We ask which of 8 crystals that contain scandium has a formation energy of -0.8506 eV/atom, within 0.0300 eV/atom. The formation energy is calculated with PBEsol in VASP 6.6.1, one candidate at a time. Earlier calculations give the mean nearest-neighbour distance of each candidate, as listed in the following table.

```
candidate           mean nearest-neighbour distance (Å)
Y4Sc3AlN8 (P2/m)                                   2.28
ScMn2Sb2 (P-3m1)                                   2.66
ScAlAsP (Pmn2_1)                                   2.44
ScVPt2 (Amm2)                                      2.62
ScHfCo4Si4 (Cmmm)                                  2.35
MgSc4ZnSe8 (F-43m)                                 2.55
Y3Sc2B3N8 (Pm)                                     1.79
ScInTe2Se (P2/m)                                   2.83
```

Earlier results for crystals that contain scandium show that those with a larger mean nearest-neighbour distance mostly have a higher formation energy. This trend guides the choice among the candidates.

The first candidate is ScInTe2Se, and its formation energy comes out as -0.7016 eV/atom. Since the value is too high, we move to a crystal with a smaller mean nearest-neighbour distance, namely ScMn2Sb2 at 2.66 Å. Its result is -0.1415 eV/atom. The result for ScMn2Sb2 moved away from the target, against the rule of thumb, so the mean nearest-neighbour distance is evidently not all that matters. The search continues. As the value is too high, the next candidate should have a smaller mean nearest-neighbour distance. For ScHfCo4Si4, with 2.35 Å, the calculation gives -0.8490 eV/atom. That crystal meets the target within the tolerance, so the search concludes here, having taken three runs.